The aim is to find the thickness of a film with (110) faces at which the ionisation energy of AlN (zinc blende) reaches 5.513 eV, within 0.020 eV. This is determined by calculations with WC in GPAW 26.7.0. Calculations are available only at the following settings: 4.7, 7.8, 10.9 and 14 Å.

Run 1 is made at 4.7 Å and gives 5.213 eV.

The first run used the extreme setting at one end of the available range, and its value was already too low. Only settings on one side of it could therefore raise the value, and the next run used 10.9 Å, which gave 5.629 eV.

Since the results at 4.7 Å and 10.9 Å bracket the target, a run is made at 7.8 Å, which lies between them. It gives 5.520 eV.

The result agrees with the target of 5.513 eV within the tolerance, so no further runs were made.

The following table summarizes every run described in the text, in the sequence in which it was performed.

| thickness (Å) | ionisation energy (eV) |
|---|---|
| 4.7 | 5.213 |
| 10.9 | 5.629 |
| 7.8 | 5.520 |